# Screening crystals of space group R3m by shear modulus

There are 13 crystals of space group R3m to choose from. We want one whose shear modulus is 77 GPa, within 1 GPa, and we calculate one candidate at a time with PET-MAD-S 1.6 in UPET.

We start from values found in earlier calculations. The following table gives the mean nearest-neighbour distance for each candidate.

```
candidate   mean nearest-neighbour distance (Å)
Al5Sb3As2                                  2.55
GaInSe2                                    2.79
Zn7Se3S4                                   2.36
In5Sb2As2P                                 2.66
Al5Sb2As2P                                 2.48
GeSn6Pb9                                   2.87
Si12Ge3Sn                                  2.38
Si12GeSn                                   2.37
HfTiN2                                     2.03
AlGa2InSb4                                 2.68
ZnSiBi2                                    2.69
Zn4Te3Se                                   2.57
SiPb2C                                     2.42
```

Earlier results for crystals of space group R3m show that those with a larger mean nearest-neighbour distance mostly have a lower shear modulus. We use this to guide the choice.

The first candidate is AlGa2InSb4, which gives 25 GPa. The value is below the target. We therefore choose HfTiN2, which has a smaller mean nearest-neighbour distance of 2.03 Å, and obtain 77 GPa. This is within the tolerance of the target, so this crystal is the one we were looking for.